# Which pressure brings NiPtSi2 (Pmn2_1) to the target volume per atom?

The aim is to find the pressure at which NiPtSi2 (Pmn2_1) reaches a volume per atom of 13.01 Å³, to within 0.04 Å³. We use PBEsol calculations, run in Quantum ESPRESSO 7.5. We can only run the calculation at 0, 3, 6, 9 and 12 GPa.

At 0 GPa, the first run gives 13.42 Å³. So far the result is too high. We know that pressure lowers the volume per atom, and that points the search toward 3 GPa. The run with 3 GPa gave 13.22 Å³.

A straight line through the last two runs reaches the target at about 6.2 GPa. The nearest available setting is 6 GPa, which gives 13.02 Å³. That is within the tolerance, so the search stops here.